A search over thickness of a film with (11-20) faces for a target mean nearest-neighbour distance of MoP (WC type)

At which thickness of a film with (11-20) faces does MoP (WC type) have a mean nearest-neighbour distance of 2.408 Å, within 0.001 Å? We answer this question with PET-OMAD-S calculations in UPET. We can only run the calculations at 4.9, 8.1, 11.3 and 14.6 Å.

The first run, at 8.1 Å, gives 2.401 Å.

The result falls short of the target. To find the direction, we need a second run, and at 11.3 Å it gives 2.409 Å. We reach the target at 11.3 Å, with a result of 2.409 Å, after two runs.